# Selection of crystals that contain arsenic by maximum zone-centre phonon frequency without LO shift

The target is a maximum zone-centre phonon frequency without LO shift of 319.8 cm⁻¹, with a tolerance of 7.0 cm⁻¹. The candidates are 11 crystals that contain arsenic. The maximum zone-centre phonon frequency without LO shift comes from PBEsol calculations in the unnamed plane-wave code, one crystal at a time. The mean atomic mass is available for all candidates before the search. The list follows.

```
candidate	mean atomic mass (u)
BaFe2As2 (I4/mmm)	79.8
Ga2In4As3P3 (P3m1)	76.4
Al3Sb5As4P4 (P1)	69.6
Al2Ga3Sb4As (Imm2)	82.5
Hg2GeSnAs4 (I-4)	111.5
Al2Ga3As5 (R3m)	63.8
AlB5As2P4 (Cm)	29.6
Al3In2As3P2 (R3m)	59.7
GaAl3As4 (R3m)	56.3
ZrAs (P6_3/mmc)	83.1
Al3As2P (Imm2)	43.6
```

Among crystals that contain arsenic, those with a higher mean atomic mass mostly have a lower maximum zone-centre phonon frequency without LO shift. The search uses this as a guide. Al2Ga3As5 is calculated first. It gives 375.5 cm⁻¹. Too high. Al3Sb5As4P4 is chosen next for its higher mean atomic mass of 69.6 u. The result is 435.2 cm⁻¹. The run for Al3Sb5As4P4 went the wrong way. The mean atomic mass evidently does not settle the outcome by itself. To bring the value down, ZrAs is chosen for its higher mean atomic mass of 83.1 u. It yields 269.5 cm⁻¹. A straight line through the last two results puts the target at a mean atomic mass of about 79.0 u. Of the candidates left, BaFe2As2 comes nearest, with 79.8 u. It gives 323.8 cm⁻¹. This crystal is the match. The search took four runs.